# Computational search for a given volume per atom in crystals that contain lead

From a set of 13 crystals that contain lead, a crystal with a volume per atom of 12.819 Å³, within 0.900 Å³, is to be found by successive PBEsol calculations with CP2K.

The following table gives the mean atomic mass of each candidate, which is known in advance.

| candidate | mean atomic mass (u) |
|---|---|
| CsRbSnPbCl6 (P2/m) | 75.7 |
| TiSnPb2O6 (Fm-3m) | 67.7 |
| Si2SnPbC2 (Imm2) | 67.7 |
| Cs2SnPbCl6 (P4/m) | 80.4 |
| PbB2C2 (I4/mcm) | 50.6 |
| TiPbSe3 (P4mm) | 98.4 |
| LiPb (CsCl type) | 107.1 |
| Pb3Te2Se (C2/m) | 159.3 |
| Si4Ge2Pb3C5 (Cm) | 67.1 |
| SiGePb2 (C222) | 128.8 |
| PbO2 (rutile) | 79.7 |
| Au2SnPbTe4 (I-4) | 153.8 |
| Ge3PbSe8 (Cmmm) | 88.1 |

Among crystals that contain lead, a larger volume per atom has mostly been found together with a higher mean atomic mass in earlier work. The selection is guided accordingly.

The first candidate, CsRbSnPbCl6, yields a volume per atom of 34.151 Å³. As the result is too high, PbB2C2 is calculated next, its mean atomic mass of 50.6 u being lower. It yields 12.498 Å³. This crystal is therefore the one sought, and the search was ended after two runs.